Which of the crystals of four elements meets a target mean nearest-neighbour distance

This search uses r2SCAN in the unnamed plane-wave code to calculate the mean nearest-neighbour distance of 11 crystals of four elements, one at a time, until one comes to 2.13 Å within 0.03 Å. The table below gives the known mean atomic mass of each candidate.

| candidate | structure | mean atomic mass (u) |
|---|---|---|
| Sr2H3NO6 | P-62m | 24.0 |
| AlNiAgPt | F-43m | 97.2 |
| Hg5Te2Se2S | R3m | 144.8 |
| Sr2TiRuO6 | P4/mmm | 42.0 |
| ZrMoSiC | R3m | 56.8 |
| ZnHgSeS | Pmm2 | 94.3 |
| Al2GaSb2P | Cm | 66.4 |
| Si5Ge2SnC4 | P3m1 | 37.7 |
| PdPt3Te5Se3 | R3 | 130.5 |
| Ni3PtSi3Ge | Pm | 66.0 |
| Ba2ZnMoO6 | Fm-3m | 53.2 |

Among crystals of four elements, a higher mean atomic mass has mostly gone with a larger mean nearest-neighbour distance in earlier results. That is used here to pick candidates. The search opens with Al2GaSb2P, and the result is 2.47 Å. That is too high, so a crystal with a lower mean atomic mass is next: Si5Ge2SnC4, whose mean atomic mass is 37.7 u. It gives 1.98 Å. Using a linear estimate, a mean atomic mass of about 46.5 u should hit the target. The best match left is Sr2TiRuO6, with 42.0 u, and its result is 2.11 Å. This is the crystal we were looking for, found after three runs.